## Adjusting the share of In replaced by Ga to reach a set lattice parameter a in AlIn3P4 (I-42m)

Using PBEsol in Quantum ESPRESSO, we determined the share of In replaced by Ga required for the lattice parameter a of AlIn3P4 (I-42m) to equal 5.509 Å within 0.020 Å. Runs are available at 0, 16.7, 66.7, 83.3 and 100 % and at no other settings.

The search started at 0 %, where the value obtained was 5.768 Å. An extreme setting was used for the first run, and its value exceeded the target. The remaining candidates therefore all lay to one side of it. Moving to 16.7 % gave 5.709 Å. The last two results, joined by a straight line, point to about 73 %. A calculation at the nearest available setting, 66.7 %, gave 5.557 Å. From a linear estimate through the last two runs, the target should be reached at roughly 82 %. At 83.3 %, the closest accessible setting, the value was 5.499 Å. The result is within the tolerance, and no further runs were needed. In total the search took four runs.

The table below lists all runs described above in the order in which they were carried out.

```
share replaced (%)  a (Å)
0                   5.768
16.7                5.709
66.7                5.557
83.3                5.499
```